For Y3CF5 (P-62m), the question is which pressure gives a minimum direct gap of 1.448 eV, within 0.010 eV. Calculations with r2SCAN, run in VASP, are used to answer it. The data set covers the settings 0, 2, 4 and 6 GPa and no others.

We begin at 0 GPa, where the calculation gives 1.639 eV. The search began at one boundary of the settings, where the value proved too high. Moving to the only side left, it tries 2 GPa and finds 1.547 eV. Drawing a straight line through the last two points gives about 4.2 GPa for the target. The nearest setting we can use is 4 GPa. It gives 1.455 eV. The value is within the tolerance, which completes the search after three runs.